### The band gap of Al2Ga3BN6 (Cm) as a function of pressure

We determine the pressure at which the band gap of Al2Ga3BN6 (Cm) reaches 4.459 eV, within 0.010 eV, using HSE06@PBE calculations in GPAW 26.7.0. The geometries entering these calculations had been relaxed with PBEsol. Calculations are available only at 0, 2, 4 and 6 GPa.

A first run at 0 GPa returns 4.384 eV. Because the first run, at the end of the range, produced a value below the target, the search continued on the only side left. The run at 2 GPa gave 4.459 eV. This result lies within the tolerance, which ends the search after two runs.